## Finding a crystal with a specified ionisation energy among films with (001) faces

The goal is a crystal with an ionisation energy of 2.556 eV, within 0.200 eV. The candidates are 9 films with (001) faces. We compute them one after another with r2SCAN in VASP 6.6.1.

For each candidate, the band gap is known from previous calculations. These values are shown below.

```
candidate     crystal structure    film  band gap (eV)
GeO2(001)              P4_12_12  14.4 Å          2.725
Hf2N2O(001)                C2/c   4.8 Å          0.745
TaVO5(001)               P2_1/m  12.4 Å          0.756
Ge2SnO6(001)               C2/c   7.9 Å          1.587
PbSe(001)             rock salt   9.2 Å          1.077
Cs2Se(001)                 Pnma  10.7 Å          2.024
PbF2(001)                  Pnma  11.5 Å          4.888
Ba2PdO3(001)               Immm  13.2 Å          0.384
ZrHfO4(001)             P-42_1m  12.9 Å          4.092
```

Previous results on films with (001) faces indicate that the ionisation energy is mostly higher where the band gap is larger. The search relies on this trend.

The first candidate is PbF2(001). Its ionisation energy comes out as 6.598 eV. Since the value is above the target, we try Cs2Se(001), with a smaller band gap of 2.024 eV. This gives 2.805 eV. We draw a straight line through the last two results. It places the target near a band gap of 1.836 eV. The nearest remaining candidate, Ge2SnO6(001) at 1.587 eV, gives 7.472 eV. Contrary to the trend, Ge2SnO6(001) takes us further from the target. This shows that the band gap does not decide everything. We continue. Since the value is above the target, we try Ba2PdO3(001), with a smaller band gap of 0.384 eV. This gives 2.388 eV. This crystal is therefore the one sought, and the search ends.